This section seeks the pressure at which BaZrCuO4 (I4mm) attains a volume per atom of 12.7 Å³, to within 0.1 Å³, using PBEsol as implemented in VASP. Calculations are available only at 0, 2, 4 and 8 GPa, so the answer can be given only in terms of these settings.

A first calculation at 0 GPa gives a value of 13.3 Å³. It is established that pressure lowers the volume per atom. As the value found up to this point is too high, the search continued at 4 GPa, where the calculation gave 13.0 Å³. The last two runs, joined by a straight line, suggest that the target lies at about 8.0 GPa. The next run therefore uses 8 GPa, the nearest setting available, and gives 12.7 Å³. With this value inside the tolerance, the search is complete, having taken three runs in total.